**Debye temperature of NiSi2 (fluorite) as a function of share of Ni replaced by Ir**

Goal: find the share of Ni replaced by Ir at which NiSi2 (fluorite) has a Debye temperature of 457 K, within 7 K. We use PET-OMAD-S calculations in UPET. The data set covers 0, 25, 50 and 75 % and no other settings.

Run 1 is at 50 %. The result is 376 K. This is below the target, and the direction is not yet known. The next run is at 75 % and gives 320 K. By a straight line through the last two points, the target lies at about 14 %. Nearest setting: 25 %. Result: 430 K. This is closer, but not close enough. We go further, to 0 %. The result is 453 K. This is close enough to 457 K. The search is complete.